## Finding the pressure that gives CuI (zinc blende) the wanted volume per atom

The goal is a volume per atom of 24.492 Å³ for CuI (zinc blende), within 0.200 Å³. We vary the pressure and calculate each setting with PBE in Quantum ESPRESSO. Only 0, 2, 4 and 8 GPa are available as settings for the runs.

Our first run uses 0 GPa and returns 28.008 Å³. The current value is too high. Physics tells us that pressure lowers the volume per atom. On that basis we pick 4 GPa next and get 25.756 Å³. The linear estimate from the last two runs points to about 6.2 GPa, so we run the nearest setting, 8 GPa, and get 24.362 Å³. That is within the tolerance, so no further runs are needed.